Which of 11 films with (110) faces has a density of states near the Fermi level of 0.73 states/eV per atom, within 0.04 states/eV per atom? We calculate the density of states near the Fermi level one candidate at a time with PBE in VASP 6.6.1. Earlier work has given us the mean nearest-neighbour distance for all candidates, shown in the following table.

\begin{tabular}{lrrr}
\hline
candidate & crystal structure & film & mean nearest-neighbour distance (Å) \\
\hline
GaCo(110) & – & 12 Å, Ga at the surface & 2.4567 \\
AlNi(110) & CsCl type & 22.5 Å & 2.4862 \\
TiAlRh2(110) & – & 8 Å, Ti at the surface & 2.5752 \\
TiNbSi4(110) & F222 & 6.3 Å & 2.4568 \\
FeNi(110) & P4/mmm & 10.7 Å & 2.4888 \\
WMoSi4(110) & Cmme & 7.9 Å & 2.4749 \\
Pd(110) & fcc & 8.4 Å & 2.7142 \\
Al2NiRu(110) & P4/mmm & 4.2 Å & 2.4981 \\
ZnFeNiSn(110) & P4mm & 6.4 Å & 2.5444 \\
RhIr(110) & Pmmm & 6.7 Å & 2.6656 \\
Fe(110) & fcc & 7.4 Å & 2.4514 \\
\hline
\end{tabular}

Earlier results give us a hint for films with (110) faces. Those whose mean nearest-neighbour distance is larger mostly have a density of states near the Fermi level that is higher, so we pick candidates with that in mind.

First up is Pd(110). Its density of states near the Fermi level is 2.43 states/eV per atom. With the result above the target, the next choice is TiNbSi4(110), which has a smaller mean nearest-neighbour distance of 2.4568 Å. Its result is 0.62 states/eV per atom. A linear estimate from the last two results points to a mean nearest-neighbour distance near 2.4724 Å. Among those left, WMoSi4(110) is closest with 2.4749 Å, and its result is 0.45 states/eV per atom. Against expectation, WMoSi4(110) ends up further from the target. The mean nearest-neighbour distance is only part of the picture, and the search continues. Since the result is below the target, we pick a crystal with a larger mean nearest-neighbour distance, namely Al2NiRu(110) (2.4981 Å). It gives 0.73 states/eV per atom. With this result within the tolerance, we have found our crystal after four runs in total.